# Determination of the pressure that yields a prescribed lattice parameter a in MgAlInO4 (R3m)

The aim is a lattice parameter a of 3.253 Å for MgAlInO4 (R3m), with a tolerance of 0.001 Å. The required pressure is located by a series of r2SCAN calculations in the unnamed plane-wave code. The settings considered here are restricted to 0, 1.5, 3 and 4.5 GPa.

An initial run is made at 0 GPa and results in 3.279 Å.

It is known that pressure usually shortens the lattice parameters. With the current value too high, the calculation was therefore repeated at 1.5 GPa, which yielded 3.270 Å.

A straight line through the last two runs reaches the target at about 4.3 GPa. The nearest available setting, 4.5 GPa, gives 3.253 Å.

This lies within the tolerance, and the search was concluded after three runs.